Which of 9 crystals of space group Imm2 has a minimum direct gap of 1.84 eV, within 0.10 eV? To find out, I calculated the minimum direct gap of the candidates one at a time with mBJ in VASP. The crystal structures had been relaxed beforehand with r2SCAN. Each candidate's mean atomic mass, known in advance, is given below:

\begin{tabular}{lr}
\hline
candidate & mean atomic mass (u) \\
\hline
In4Cu4Se7S & 81.15 \\
GaIn2As3 & 87.35 \\
Si2SnPbO8 & 42.51 \\
Ti2SiGeO8 & 27.04 \\
B3As2P & 35.54 \\
In4AgAu3O8 & 80.38 \\
GaIn2Sb3 & 110.77 \\
AgAu3Bi4O8 & 103.92 \\
GaIn2N3 & 56.90 \\
\hline
\end{tabular}

To choose the next candidate, I relied on earlier results for crystals of space group Imm2: those with a higher mean atomic mass mostly show a smaller minimum direct gap.

The first calculation, for Ti2SiGeO8, gave 2.91 eV.

The result being too high, the next candidate was GaIn2N3, which has a higher mean atomic mass (56.90 u). It gave 1.09 eV.

A linear estimate from the last two results gives a mean atomic mass of about 44.60 u. The closest remaining candidate is Si2SnPbO8, with 42.51 u, which gave 2.81 eV.

I regret that the search ended without finding a crystal that meets the requirement. By the rule that guided it and by the results obtained, the mean atomic mass of the wanted crystal should fall between 42.51 u and 56.90 u. No untried candidate lies in that interval. Of all the crystals computed, GaIn2N3 came closest, with 1.09 eV.